Runs at different values of the pressure were performed with PBE in VASP 6.6.1 in order to bring the lattice parameter a of YTaO4 (P2/c) to 5.0399 Å, within 0.0050 Å. Runs can be carried out at 0, 5, 10 and 15 GPa and at no other settings.

The initial run is performed at 0 GPa and gives 5.1480 Å.

Because pressure usually shortens the lattice parameters, and the current value is too high, the search was moved to 10 GPa. There, 5.0753 Å was obtained.

A linear estimate from the last two runs places the target at about 14.9 GPa. The calculation is therefore performed at 15 GPa, the closest available setting, and yields 5.0433 Å.

Since the deviation from 5.0399 Å is within the tolerance, this setting was accepted and the search was terminated after three runs.

All runs described above are listed in the following table in the order in which they were performed.

\begin{tabular}{lr}
\hline
pressure (GPa) & a (Å) \\
\hline
0 & 5.1480 \\
10 & 5.0753 \\
15 & 5.0433 \\
\hline
\end{tabular}